To pin down the biaxial strain in the (001) plane at which GePb4C3 (P-4m2) had a volume per atom of 21.95 Å³, within 0.03 Å³, a series of PBEsol runs was made in CP2K. Only a fixed set of settings was available for the simulations: -2, -1, 0, +1 and +2 %.

At 0 %, the starting point, the result was 22.13 Å³. With the current value too high, the search drew on a basic fact: stretching a crystal usually gives it more volume. Following it, the next run was made at -2 % and gave 21.88 Å³. Fitting a straight line to the last two runs gave an estimate of about -1.4 %. The closest available setting was -1 %, and it yielded 21.95 Å³. With that, the target of 21.95 Å³ was met, and the search stopped.

The table that follows records all the runs in the order they took place.

| strain (%) | volume per atom (Å³) |
|---|---|
| 0 | 22.13 |
| -2 | 21.88 |
| -1 | 21.95 |